The search covers 13 crystals of three elements. The goal is a maximum zone-centre phonon frequency without LO shift of 559.31 cm⁻¹, within 20.00 cm⁻¹. One by one, candidates get a WC calculation in GPAW. Past calculations have worked out the volume per atom for each of these crystals. The table below collects them.

<table>
<tr><th>candidate</th><th>volume per atom (Å³)</th></tr>
<tr><td>InCuSe2 (P-4m2)</td><td>24.15</td></tr>
<tr><td>ScInO3 (P3m1)</td><td>11.64</td></tr>
<tr><td>MgTiO3 (cubic perovskite)</td><td>11.04</td></tr>
<tr><td>Ge3Te2Se (I4/mmm)</td><td>24.36</td></tr>
<tr><td>Cu2CN2 (I4/mmm)</td><td>12.01</td></tr>
<tr><td>LiAlS2 (P3m1)</td><td>19.64</td></tr>
<tr><td>ZrSiS (P4/nmm)</td><td>16.62</td></tr>
<tr><td>ZrSiC2 (R3m)</td><td>13.15</td></tr>
<tr><td>ZrCoP (half-Heusler)</td><td>15.01</td></tr>
<tr><td>Sr4SeS3 (Pm-3m)</td><td>27.52</td></tr>
<tr><td>SiPb2O4 (I4/mmm)</td><td>12.74</td></tr>
<tr><td>TiGeO3 (cubic perovskite)</td><td>11.35</td></tr>
<tr><td>LiAl2Cu (Heusler)</td><td>13.58</td></tr>
</table>

Among crystals of three elements, a larger volume per atom mostly goes with a lower maximum zone-centre phonon frequency without LO shift, according to earlier results. The search uses this to pick the next candidate.

1. The search begins with Ge3Te2Se. The calculation gives 123.08 cm⁻¹.
2. That falls short. Next is LiAlS2, whose volume per atom is smaller at 19.64 Å³. The calculation yields 563.61 cm⁻¹.

This crystal is the one that was sought, and the search stops.